The task is to identify which of 12 crystals that contain indium reaches a band gap of 2.60 eV within 0.10 eV. Calculations with PBE+D3(BJ) in CP2K treat one candidate at a time. The structures were taken from an earlier relaxation with r2SCAN. The candidates and their known mean atomic mass are listed in the table below.

| candidate | mean atomic mass (u) |
|---|---|
| K3In3Bi2 (P-6m2) | 109.96 |
| MgAlInO4 (Imma) | 32.87 |
| AlIn5As5N (Pm) | 82.47 |
| InCl3 (R-3c) | 55.29 |
| InF3 (R-3c) | 42.95 |
| InBr3 (R-3c) | 88.63 |
| Al3Ga2InAs2P4 (Cm) | 50.75 |
| GaIn2SbAs2 (Cm) | 95.16 |
| AlInAsP (P3m1) | 61.92 |
| LiInSe2 (I-42d) | 69.93 |
| Al2In4PN5 (P3m1) | 51.19 |
| Al2InSb3 (Imm2) | 89.01 |

Among crystals that contain indium, a higher mean atomic mass mostly goes with a smaller value of band gap, according to earlier results. The search makes use of this. For K3In3Bi2, the first candidate, the calculation gives 0.00 eV. Because the result is too low, AlInAsP is calculated next. Its mean atomic mass of 61.92 u is lower, and it yields 0.69 eV. The result lies below the target. The search therefore moves to MgAlInO4, whose mean atomic mass is lower at 32.87 u, and obtains 2.67 eV. The crystal therefore meets the requirement, and no further candidate is examined.